# Tuning the lattice parameter a of SiGeO4 (Cmmm) by pressure

For SiGeO4 (Cmmm), the pressure is sought at which the lattice parameter a equals 6.05 Å within 0.01 Å. All runs use PBE in CP2K 2026.2. Runs exist for 0, 2, 4, 6 and 8 GPa only.

Starting at 0 GPa yields 6.13 Å. The value so far is too high. Since pressure usually shortens the lattice parameters, the next setting is 2 GPa, on the side this points to. It gives 6.11 Å.

Drawing a straight line through the two latest results puts the target near 8.0 GPa. At 8 GPa, the nearest setting, the result is 6.05 Å. Here the result is close enough to 6.05 Å to fall within the tolerance, which ends the search.